# Screening crystals that contain magnesium by mean nearest-neighbour distance

A mean nearest-neighbour distance of 2.073 Å, within 0.040 Å, is sought among 14 crystals that contain magnesium. The mean nearest-neighbour distance of each candidate is obtained separately from a PBEsol+D3 calculation in SIESTA 5.4.2. For each candidate, the table gives the mean atomic mass, which is known in advance.

| candidate | structure | mean atomic mass (u) |
|---|---|---|
| MgZn2CdO4 | Ima2 | 41.43 |
| MgZnO2 | I4_1/amd | 30.42 |
| Mg5ZnO6 | Cmmm | 23.57 |
| MgCdTe2 | I-42d | 97.98 |
| MgZn2CdO4 | Pm | 41.43 |
| SrMgSe2 | R-3m | 67.47 |
| Mg2SeS | P3m1 | 39.91 |
| Mg3CdSe4 | Amm2 | 62.65 |
| Mg2ZnCdO4 | Pm | 36.30 |
| MgGaInO4 | R3m | 38.98 |
| Mg4Se3O | Pm-3m | 43.77 |
| Ca2MgZnI2N2 | Cmm2 | 56.46 |
| MgGeN2 | Pna2_1 | 31.24 |
| MgPb3I8 | P2/m | 138.43 |

For crystals that contain magnesium, earlier calculations indicate that where the mean atomic mass is higher, the mean nearest-neighbour distance is mostly larger as well. This trend steers the search. The crystal SrMgSe2 comes first, and its mean nearest-neighbour distance turns out to be 2.848 Å. The value is too high, which points to a lower mean atomic mass. The next choice, Mg5ZnO6 at 23.57 u, yields 2.099 Å. The result lies within the allowed deviation from the target, and this crystal ends the search.